The maximum atomic spin moment of Fe5Ni2Pt3 (P4/mmm) should come to 2.773 μB, give or take 0.005 μB. We vary the pressure and compute the maximum atomic spin moment with PBEsol in VASP 6.6.1. Calculations exist for 0, 2.5, 5 and 10 GPa and for no other settings.

First run: 5 GPa, giving 2.722 μB. This is too low. One run does not show which way to go, so we try 2.5 GPa. It gives 2.746 μB. A linear estimate from the last two runs points to about -0.3 GPa. We run the nearest setting, 0 GPa, and get 2.772 μB. This is within the tolerance, so the search ends.

The table below lists all runs in the order they were made.

| pressure (GPa) | max. spin moment of an atom (μB) |
|---|---|
| 5 | 2.722 |
| 2.5 | 2.746 |
| 0 | 2.772 |